## Adjusting biaxial strain in the (0001) plane to reach a target minimum direct gap for MgS (wurtzite)

At which biaxial strain in the (0001) plane does the minimum direct gap of MgS (wurtzite) reach 5.29 eV, within 0.02 eV? I answer this with PBE0@PBE calculations in GPAW. I took the structures from an earlier relaxation with PBEsol. Only the following settings can be used for a run: -1.6, -0.8, 0, +0.8 and +1.6 %.

Starting at +1.6 %, I get 4.98 eV. Run one was made at the extreme setting and fell short of the target. With the remaining settings all on one side, 0 % came next. Its result was 5.19 eV. The straight line through the last two results crosses the target at about -0.76 %. At the nearest setting, -0.8 %, I get 5.29 eV. At -0.8 %, the result is 5.29 eV, which meets the target. The search took three runs.

The following table gives the complete sequence of runs, in the order I ran them.

```
strain (%),minimum direct gap (eV)
1.6,4.98
0,5.19
-0.8,5.29
```